The minimum direct gap of Al2GaAs2P (I-4m2) depends on the biaxial strain in the (001) plane. Runs with PBE+D3(BJ) in GPAW are used to find where it comes to 1.395 eV, within 0.020 eV. Runs can only be done at 0, +1, +2 and +3 %. Nothing in between is available.

The first run, at +2 %, gives 1.195 eV.

The value is below the target. To find the direction, a second run is made at +3 %, giving 1.050 eV.

A straight line through the last two runs reaches the target at about +0.6 %. The nearest available setting is +1 %, which gives 1.341 eV.

The last step went the right way but not far enough, so the next run is at 0 %. It gives 1.407 eV.

This lies within the tolerance, and the search ends.